# Screening crystals that contain platinum for a target longitudinal speed of sound

Which of 14 crystals that contain platinum has a longitudinal speed of sound of 4.023 km/s, to within 0.040 km/s? We calculate the longitudinal speed of sound for one candidate at a time, using EAM in LAMMPS. Before we begin, it helps to look at the mean nearest-neighbour distance of each candidate, known from earlier calculations.

| candidate | structure | mean nearest-neighbour distance (Å) |
|---|---|---|
| AgPt | P4/mmm | 2.75 |
| Co4Ni8PdPt | P2/m | 2.50 |
| FeCoPt2 | Pmmm | 2.62 |
| FeCo2Ni4Pt | P4mm | 2.49 |
| FeNiPdPt | P2/m | 2.60 |
| Co6NiPt | P4/mmm | 2.51 |
| NiCuPt | P3m1 | 2.53 |
| CoNiPt | P2/m | 2.52 |
| Cu4Pt | R-3m | 2.55 |
| Co2Ni2Pd3Pt | Amm2 | 2.61 |
| AlCuPt2 | I-4m2 | 2.70 |
| Ag2Pt3 | C2/m | 2.73 |
| Co2NiPt12 | I4/m | 2.68 |
| TiCu4Pt | F-43m | 2.52 |

A helpful pattern from earlier results on crystals that contain platinum is that a larger mean nearest-neighbour distance usually comes with a lower longitudinal speed of sound. We follow it when choosing.

First, Co2Ni2Pd3Pt: the calculation gives 4.694 km/s.

Too high. Following the rule of thumb, we move to a larger mean nearest-neighbour distance and try AgPt (2.75 Å), which gives 4.003 km/s.

This lies within the tolerance, so we have found our crystal after two runs.